The goal is a band gap of 6.8 eV, within 0.1 eV. The candidates are 17 crystals that contain bromine. We compute them one by one using HSE06 in the unnamed code. For each candidate, the mean atomic mass is already known. Here it is:

```
candidate	mean atomic mass (u)
CsSnBr3 (cubic perovskite)	98.27
MgBr2 (CdI2 type)	61.37
RbBr (P6_3/mmc)	82.69
CsBr (zinc blende)	106.41
RbBr (rock salt)	82.69
TaBr5 (C2/m)	96.75
Li2BrF (P4/mmm)	28.20
RbBr (CsCl type)	82.69
KBr (CsCl type)	59.50
KBr (P6_3/mmc)	59.50
CsBr (rock salt)	106.41
BaBrF (P4/nmm)	78.74
RbBr (zinc blende)	82.69
CrBr2 (C2/m)	70.60
BiTeBr (P3m1)	138.83
KBr (zinc blende)	59.50
TlBr (Cmcm)	142.14
```

Earlier results give us a hint for crystals that contain bromine. Those with a higher mean atomic mass mostly have a smaller band gap. We let this guide the choice.

1. The first candidate is KBr (CsCl type). Its band gap comes out at 5.1 eV.
2. We fell short. So we pick Li2BrF, which has a lower mean atomic mass of 28.20 u. The result is 6.8 eV.

This meets 6.8 eV within the tolerance. So the search has found its crystal.